### Setting the volume per atom of Sr3HfTiO7 (I4mm) by biaxial strain in the (110) plane

Sought here is the biaxial strain in the (110) plane at which Sr3HfTiO7 (I4mm) attains a volume per atom of 14.05 Å³, within 0.04 Å³, as calculated with PBEsol in VASP. For this search, the permitted settings are -2, -1, 0, +1 and +2 % and no others.

With the first setting, 0 %, the value is 13.67 Å³. Because stretching a crystal usually gives it more volume, a value that is too low calls for a move toward +1 %. The run there gives 13.85 Å³.

Drawing a straight line through the last two results puts the target near +2.1 %, so the next run is at +2 %. It gives 14.03 Å³. With this, the search is complete after three runs.